My question here is which of 14 crystals of space group P3m1 that contain phosphorus reaches a volume per atom of 22.85 Å³, with a tolerance of 0.20 Å³. I answered it by calculating candidates one after another with MS2 in GPAW. I list here the mean atomic mass of the candidates, a quantity already available for all of them.

```
candidate,mean atomic mass (u)
AlInAsP,62
In3As2P,88
AlIn2AsP2,66
Ga3As2P,65
Al2AsP,40
AlInP2,51
Ga2AsP,61
AlIn3As3P,78
Al3AsP2,36
Al2GaSbP2,51
Al2GaAsP2,43
GaBP2,36
LaAlAsP,68
In2AsP,84
```

My choice is guided by earlier results for crystals of space group P3m1 that contain phosphorus, in which those with a higher mean atomic mass mostly also show a larger volume per atom.

1. I began with Al2GaAsP2, for which the volume per atom comes out as 21.31 Å³.
2. This is too low, so I turned to a crystal with a higher mean atomic mass: AlInP2, whose mean atomic mass is 51 u. It gives 22.99 Å³.

With this, I have found the crystal sought. The search took two runs.